The aim is to find a crystal among 12 crystals that contain tantalum whose density of states near the Fermi level is 0.195 states/eV per atom, accurate to 0.020 states/eV per atom. Candidates are run one at a time with vdW-DF-cx in SIESTA 5.4.2. For every candidate, the mean atomic mass is known in advance and is listed below.

\begin{tabular}{lrr}
\hline
candidate & structure & mean atomic mass (u) \\
\hline
Sr2TiTaO6 & P4/mmm & 50 \\
Ta5NbPtIr & Pmm2 & 173 \\
Ta2VP3 & P-6 & 84 \\
ZrTa2Nb2N5 & R-3m & 71 \\
TaRh3 & Cu3Au type & 122 \\
TaGe2 & P6\_222 & 109 \\
TaN & P-62m & 97 \\
TaVS5 & Amm2 & 56 \\
La2ScTa & Pmm2 & 126 \\
TaPtSe4 & P2/m & 115 \\
TaAl3 & I4/mmm & 65 \\
TaNbN2 & P-6m2 & 75 \\
\hline
\end{tabular}

The choice is guided by earlier results for crystals that contain tantalum, in which candidates with a higher mean atomic mass mostly have a higher density of states near the Fermi level.

1. A first calculation, for TaRh3, yields a density of states near the Fermi level of 0.539 states/eV per atom.
2. This is above the target, so we move to a crystal with a lower mean atomic mass, namely Ta2VP3 (84 u), which gives 0.501 states/eV per atom.
3. The result is too high. Choosing a lower mean atomic mass, we take Sr2TiTaO6, whose mean atomic mass is 50 u, and get 0.198 states/eV per atom.

This is the crystal in question, found after three runs.